The task is to find the strain along [0001] under uniaxial stress at which CdPbTe2 (R-3m) has a density of 7.567 g/cm³, to within 0.006 g/cm³. Calculations with r2SCAN, run in VASP 6.6.1, are used for this. For this question, the available settings are -2.4, -1.2, 0, +1.2 and +2.4 % only.

The first run, at +2.4 %, gives 7.540 g/cm³. The value so far is too low. Since stretching a crystal usually lowers its density, the next setting is +1.2 %, which gives 7.571 g/cm³. The result lies within the tolerance of the target value, and the search stops after two runs. Interpolation between the calculated points puts exactly 7.567 g/cm³ near +1.35 %.